Using PBE+D3(BJ) in VASP 6.6.1, calculate the ionisation energy of 13 single layers one by one until one comes to 7.3 eV within 0.1 eV.

Table of band gaps for the candidates, taken from earlier calculations:

```
candidate    band gap (eV)
Ga3Se2S                2.1
MnC2O6                 1.7
LaIO                   3.4
HfIN                   1.0
Mg2SnBr6               2.9
TaWS4                  0.0
CdBiClO2               3.2
ZrHf2Ti2S10            0.6
SbAsTe2S               0.8
ZnSe                   2.3
MgCdBr2Cl2             3.6
Hf3Se5S                0.6
TiPbBr6                1.5
```

Guide for the search: among single layers, the band gap and the ionisation energy have mostly risen together in earlier results, a larger band gap going with a higher ionisation energy. First candidate: LaIO, ionisation energy 6.5 eV. Result below target. Next candidate MgCdBr2Cl2, whose band gap of 3.6 eV is larger. It gives 7.3 eV. Match found: this is the crystal that was looked for. Search closed.